**Finding the biaxial strain in the (010) plane that gives Ag2Te (P2_1/c) the wanted volume per atom**

At which biaxial strain in the (010) plane does the volume per atom of Ag2Te (P2_1/c) reach 23.21 Å³, within 0.02 Å³? To answer this, we ran r2SCAN calculations in VASP 6.6.1. The available runs cover -0.8, 0, +0.8 and +1.6 %, and nothing in between or beyond.

A first calculation at 0 % comes out at 23.05 Å³. The value so far is too low. Since stretching a crystal usually gives it more volume, the next setting to try is +0.8 %, which gives 23.21 Å³. This is close enough to the target of 23.21 Å³, and the search ends after two runs.